Our aim was to tune the biaxial strain in the (001) plane until the mean nearest-neighbour distance of Zn3P2 (P4_2/nmc) came within 0.0009 Å of 2.3629 Å. All runs were done in VASP with HSE06. The calculations could be done at -3, -2, -1 and 0 % only.

The first run, at -2 %, gives 2.3508 Å. Since stretching a crystal usually moves its atoms apart and our value was too low, it made sense to try 0 % next. That run gave 2.3627 Å. That lies within the tolerance of the target, so no more runs are needed.